# Finding the pressure that gives Ga6AgIr (P-6m2) its wanted mean nearest-neighbour distance

This search targets a mean nearest-neighbour distance of 2.5579 Å, within 0.0020 Å, for Ga6AgIr (P-6m2). The variable is the pressure, and PET-OMAD-S calculations in UPET 0.3.1 supply each value. We restrict the runs to 0, 2, 4 and 6 GPa, and no intermediate settings are computed.

The search starts at 0 GPa, where the result is 2.5725 Å.

The search now has a value that is too high. Because pressure usually brings the atoms closer together, it turns to 2 GPa, and this run produces 2.5581 Å. With this result inside the tolerance, the search concludes.